## Selecting from sodium vacancies by defect formation energy

Among 11 sodium vacancies, we look for a defect formation energy of 3.3 eV within 0.2 eV, computing each candidate with PBE in Quantum ESPRESSO 7.5.

The table below lists the maximum shift of a host atom of each candidate from earlier calculations.

| candidate | crystal structure | defect | max. shift of a host atom (Å) |
|---|---|---|---|
| NaAlO2 | R-3m | Na vacancy, +1.2% biaxial strain in the (0001) plane, cell of 27 atoms | 0.095 |
| NaBr | rock salt | Na vacancy, cell of 31 atoms | 0.106 |
| NaLiNb2O6 | R3 | Na vacancy, cell of 39 atoms | 0.085 |
| NaLiO | P6_3/mmc | Na vacancy, cell of 23 atoms | 0.258 |
| NaBi | P4/mmm | Na vacancy, cell of 31 atoms | 0.214 |
| Na2AuAs | Cmcm | Na vacancy, cell of 31 atoms | 0.378 |
| Na2CaOF2 | P4/mmm | Na vacancy, cell of 23 atoms | 0.163 |
| Na5Ag3O4 | I4/mmm | Na vacancy (10-fold site), cell of 23 atoms | 0.111 |
| NaLiPt4 | F-43m | Na vacancy, cell of 23 atoms | 0.400 |
| NaCrSeS | R3m | Na vacancy, cell of 27 atoms | 0.084 |
| NaCd3 | Fm-3m | Na vacancy, cell of 31 atoms | 0.329 |

Among sodium vacancies, a larger maximum shift of a host atom has mostly gone together with a lower defect formation energy in earlier results, and the search makes use of this.

Candidate one is the Na vacancy in NaCd3, which yields 0.0 eV. To raise the result, we pick the Na vacancy in NaLiNb2O6, whose maximum shift of a host atom is smaller at 0.085 Å. The calculation gives 4.4 eV. The last two results define a line that meets the target at a maximum shift of a host atom of roughly 0.146 Å. We choose the Na vacancy in Na2CaOF2, with 0.163 Å, and get 3.0 eV. A straight line through the last two results puts the target at a maximum shift of a host atom of about 0.146 Å. Among the remaining candidates the Na vacancy in Na5Ag3O4 comes nearest (0.111 Å), and it gives 1.9 eV. Against the rule of thumb, the Na vacancy in Na5Ag3O4 takes us further from the target, so the maximum shift of a host atom alone does not decide. The search goes on. Since the result is too low, we go to a smaller maximum shift of a host atom: the Na vacancy in NaAlO2, at 0.095 Å, gives 3.4 eV. For the Na vacancy in NaAlO2 the value is 3.4 eV, close enough to 3.3 eV. The search takes five runs.